The question was which of 13 crystals that contain tin has a minimum direct gap of 1.2 eV, within 0.1 eV. The minimum direct gap was calculated with r2SCAN in VASP 6.6.1, for one candidate at a time. Before these calculations, the structures were relaxed with PBE.

Below, each candidate is given with its mean atomic mass, which was known in advance.

```
candidate     structure  mean atomic mass (u)
Mg2ZrSnO6        P4/mmm                  35.5
Si2GeSnO8            C2                  31.3
NaLaSn2O6         Fm-3m                  49.5
MgSnO2               Pm                  43.8
Sn4SeS7             R3m                  64.9
HfSn3O8            P2/m                  55.2
MgAl2SnO6           R32                  29.3
PbSnS2             R-3m                  97.5
SnSiO4           I4_1md                  35.1
HfMn2SnO6            R3                  50.3
Ca2HfSnO6          I4/m                  47.3
Mg4Si2GeSnN8         P1                  28.5
SnO2              Fd-3m                  50.2
```

The candidates were chosen with the help of earlier results for crystals that contain tin, in which a higher mean atomic mass mostly goes together with a smaller minimum direct gap.

The search was started with HfSn3O8, which gave 1.9 eV. Too high a result was obtained, and the next candidate, Sn4SeS7, was picked for its higher mean atomic mass of 64.9 u. Its result is 1.3 eV. This crystal is therefore the one that was looked for, and the search was ended there.